## ScN (rock salt): the share of Sc replaced by In that gives a chosen longitudinal speed of sound

The longitudinal speed of sound of ScN (rock salt) is to be brought to 9.994 km/s, within 0.200 km/s, by choosing the share of Sc replaced by In. The calculations use the unnamed code with r2SCAN. Calculations can be done at 0, 25, 50, 75 and 100 % and at no other setting.

The search begins at 100 %, with a result of 6.265 km/s. A value that is too low at the outermost setting leaves a single direction open. The search therefore continues with 50 % and obtains 7.531 km/s.

The direction was right, but the step was too short. A run further on, at 25 %, gives 8.576 km/s. Since the last step fell short, the next run goes further, to 0 %, and gives 10.112 km/s. This is within the tolerance, and the search ends.